**Finding the share of Te replaced by S that gives Cd2TeSe (R3m) the lattice parameter c we want**

We run UPET 0.3.1 with PET-OMAD-S on Cd2TeSe (R3m) and change the share of Te replaced by S until the lattice parameter c lands on 21.16 Å, within 0.06 Å. The runs are limited to 0, 25, 50, 75 and 100 %, and nothing in between.

We start at 75 % and get 20.92 Å. We're below the target, but with a single run we can't tell which direction helps. So we run at 100 % and get 20.66 Å.

The linear estimate from the last two runs puts the target at about 52 %. So we go to 50 %, the nearest setting we have, which gives 21.19 Å. That falls inside the tolerance around the target, and we are done after three runs.